Target maximum zone-centre phonon frequency without LO shift of AlNi (CsCl type) via control of shear strain between [110] and [001]

This search determines the shear strain between [110] and [001] that brings the maximum zone-centre phonon frequency without LO shift of AlNi (CsCl type) to 332.4 cm⁻¹, within 1.0 cm⁻¹. Calculations use EAM and are performed in LAMMPS 22 Jul 2025. Runs are available only at the following settings: 0, +1.5, +3 and +4.5 %.

At 0 %, the calculated value is 322.5 cm⁻¹. The first run used a setting at one end of the available range and gave a value below the target. Only settings on one side remain. The next run uses +3 % and gives 342.6 cm⁻¹. The last two results, joined by a straight line, put the target near +1.5 %. The run is made at +1.5 %, the closest available setting, and gives 332.6 cm⁻¹. The search is terminated: the tolerance is satisfied after three runs.